Target: band gap of SiC (P6_3mc) equal to 1.730 eV within 0.010 eV, varying biaxial strain in the (0001) plane. Method revPBE, code GPAW 26.7.0. Structures were not relaxed at this level but taken from a PBEsol relaxation. There are no runs outside 0, +1.5, +3 and +4.5 %, so intermediate settings cannot be checked.

I began at +3 % and got 1.846 eV. Too high. With a single point the direction is unknown, so a second run at +4.5 %: 1.728 eV. Within tolerance. The answer is +4.5 %, with 1.728 eV (two runs in total). Interpolated between the runs, 1.730 eV exactly corresponds to about +4.47 %.